**Target uniaxial stress of InCo2Sb (P2_1): scan over strain along [001] under uniaxial stress**

Calculations with PET-MAD-S 1.6 in UPET 0.3.1 were run for InCo2Sb (P2_1) to find the strain along [001] under uniaxial stress giving a uniaxial stress of 0.9 GPa, within 0.2 GPa. The available settings were -1.5, -0.75, +0.75 and +1.5 %, and no runs were made at other values.

A first run was made at −0.75 %. It gave −0.8 GPa.

The value at that point was too low. Since more stretching needs more tensile stress, the next run used +0.75 %, which gave 0.8 GPa.

This was within the tolerance, and the search ended there.